The question is which of 11 single layers reaches an electron affinity of 3.293 eV within 0.100 eV. Each candidate gets its own optB88-vdW calculation in SIESTA. The geometries come from an earlier relaxation with rev-vdW-DF2.

Below is the band gap of each candidate, taken from earlier calculations.

```
candidate  band gap (eV)
ScHO2              4.490
SnPbCl2O2          2.071
CrCl3              1.839
Sb2Se3             0.921
BN                 4.689
Pb3SO6             2.739
Sc2Ge2S5           1.131
LiAgReI6           0.353
Ge4Se3S            1.340
Ge2SeS             1.422
BAs                0.943
```

Earlier results for single layers show that those with a larger band gap mostly have a smaller electron affinity. I use this to guide the choice.

1. I start with SnPbCl2O2, which gives 5.071 eV.
2. That is too high, so I take a crystal with a larger band gap: ScHO2, with 4.490 eV. It gives 0.964 eV.
3. Going by a straight line through the last two results, the target lies near a band gap of 3.118 eV. The closest remaining candidate is Pb3SO6, at 2.739 eV, which gives 3.333 eV.

The result is close enough to 3.293 eV, which makes this the crystal I was after.